## Choosing the biaxial strain in the (100) plane to tune the band gap of ZrO2 (Pca2_1)

At which biaxial strain in the (100) plane does the band gap of ZrO2 (Pca2_1) reach 3.72 eV, within 0.02 eV? Calculations with PBEsol in VASP answer this. The calculations are limited to -1, 0, +1 and +2 %.

A first calculation at 0 % yields 3.84 eV.

The value is too high. With only one point, the direction is unclear, so we try +2 %, which gives 3.66 eV.

A straight line through the last two runs reaches the target near +1.3 %. The nearest available setting, +1 %, gives 3.75 eV.

The search ends without a match. The target, 3.72 eV, lies between the results for the neighbouring settings +1 % and +2 %, yet both miss it by more than the tolerance. +1 % comes closest, at 3.75 eV. Linear interpolation puts the target near +1.3 %.